We seek, among 13 crystals of space group Cmc2_1, one with a formation energy of -1.7214 eV/atom (tolerance 0.0600 eV/atom). Candidates are calculated one by one with r2SCAN in VASP. For reference, earlier calculations provide the mean nearest-neighbour distance of every candidate:

\begin{tabular}{lr}
\hline
candidate & mean nearest-neighbour distance (Å) \\
\hline
PdBi & 2.875 \\
Al3As2P & 2.399 \\
MgCd3O4 & 2.078 \\
Na2GeS3 & 2.389 \\
ZrMo2N3 & 2.176 \\
Cd3SeS2 & 2.566 \\
ZrTa3Si4 & 2.513 \\
Pd3PtGe4 & 2.491 \\
Ga3As2P & 2.390 \\
Ba2YInSe5 & 2.812 \\
In3As2P & 2.586 \\
Li2SiO3 & 1.717 \\
LaTaTe4 & 2.837 \\
\hline
\end{tabular}

We are guided by earlier results for crystals of space group Cmc2_1: where the mean nearest-neighbour distance is larger, the formation energy is mostly higher as well.

First, Li2SiO3: -2.7839 eV/atom. The value is too low. Moving to a larger mean nearest-neighbour distance, ZrMo2N3 (2.176 Å) gives -0.8993 eV/atom. Linearly, the target corresponds to a mean nearest-neighbour distance of about 1.976 Å. Among the remaining crystals, MgCd3O4, with 2.078 Å, is nearest. It gives -1.6116 eV/atom. After three runs, the search ends without a match. The results and the guiding rule place the wanted mean nearest-neighbour distance between 1.717 Å and 2.078 Å, but no remaining candidate lies within these bounds. Closest was MgCd3O4, with -1.6116 eV/atom.